Finding a crystal with a target minimum direct gap among crystals that contain oxygen

Among 15 crystals that contain oxygen, which has a minimum direct gap of 3.56 eV, within 0.20 eV? To find out, we calculated the minimum direct gap of one candidate at a time with AM05 in ABINIT 10.8.3. Before these calculations, the structures were relaxed with a different method, PBE.

Before the search, the mean atomic mass of each candidate was already available. It is listed below.

| candidate | structure | mean atomic mass (u) |
|---|---|---|
| NbPO5 | P4/nmm | 29 |
| GeO2 | rutile | 35 |
| AuHO2 | Pmn2_1 | 57 |
| TiO2 | P3_121 | 27 |
| Mg3HgO4 | Cmmm | 42 |
| WMoO6 | P4/n | 47 |
| AlBiO3 | R3c | 57 |
| YAlO3 | R-3c | 33 |
| BaTiO3 | cubic perovskite | 47 |
| ZrGeO3 | cubic perovskite | 42 |
| AlPO4 | I-4 | 20 |
| GeO2 | P3_121 | 35 |
| LuNbO4 | P-4m2 | 55 |
| PbTiO3 | cubic perovskite | 61 |
| Ba2SrTi3O9 | Pm | 43 |

For crystals that contain oxygen, earlier results indicate that the minimum direct gap is mostly smaller where the mean atomic mass is higher. The choice of candidates follows this trend.

A first calculation for GeO2 (P3_121) gives 3.30 eV. The value lies below the target. A crystal with a lower mean atomic mass is therefore next: NbPO5, whose mean atomic mass is 29 u. It gives 3.50 eV. That matches the target of 3.56 eV, so this is the crystal sought, found after two runs.